## Selecting from crystals that contain vanadium by density

Among 16 crystals that contain vanadium, we look for a density of 5.620 g/cm³, to within 0.200 g/cm³, running CHGNet 0.3.0 in the chgnet package for one candidate after another.

The table below lists the mean atomic mass of each candidate, which is already known.

<table>
<tr><th>candidate</th><th>structure</th><th>mean atomic mass (u)</th></tr>
<tr><td>TaV2SbO10</td><td>Pm</td><td>40.3</td></tr>
<tr><td>GdErV2O8</td><td>I-4m2</td><td>46.2</td></tr>
<tr><td>VGe3</td><td>Pm-3n</td><td>67.2</td></tr>
<tr><td>V2FeRu</td><td>P4/mmm</td><td>64.7</td></tr>
<tr><td>Ca2NbVO6</td><td>P4/mmm</td><td>32.0</td></tr>
<tr><td>V2CoRuSi2</td><td>Pmn2_1</td><td>53.0</td></tr>
<tr><td>NaMgVO4</td><td>Cmcm</td><td>23.2</td></tr>
<tr><td>V3S4</td><td>P6_3/m</td><td>40.2</td></tr>
<tr><td>VGa</td><td>Cmcm</td><td>60.3</td></tr>
<tr><td>VRuBi2O6</td><td>P4/mmm</td><td>66.6</td></tr>
<tr><td>V2GaN</td><td>P6_3/mmc</td><td>46.4</td></tr>
<tr><td>VMnBe</td><td>Ama2</td><td>38.3</td></tr>
<tr><td>TaVN2</td><td>P3m1</td><td>65.0</td></tr>
<tr><td>Ti3VO8</td><td>Cmmm</td><td>26.9</td></tr>
<tr><td>TiV3O8</td><td>C2/m</td><td>27.4</td></tr>
<tr><td>VIr3O6</td><td>R3</td><td>72.4</td></tr>
</table>

The choice is guided by earlier results for crystals that contain vanadium: where the mean atomic mass is higher, the density is mostly higher too.

With V3S4 as the starting point, the result is 4.011 g/cm³. Since the result falls short of the target, V2CoRuSi2 follows, with a higher mean atomic mass of 53.0 u, and yields 6.845 g/cm³. From the last two results, a straight line points to a mean atomic mass near 47.5 u. Running V2GaN, at 46.4 u, gives 6.561 g/cm³. Too high. Turning to a lower mean atomic mass, the next candidate is TaV2SbO10 (40.3 u), which gives 5.001 g/cm³. Drawing a straight line through the last two points suggests a mean atomic mass of roughly 42.7 u, so GdErV2O8 (46.2 u) is next. It gives 5.533 g/cm³. The search ends here, after five runs: this crystal meets the target, 5.620 g/cm³.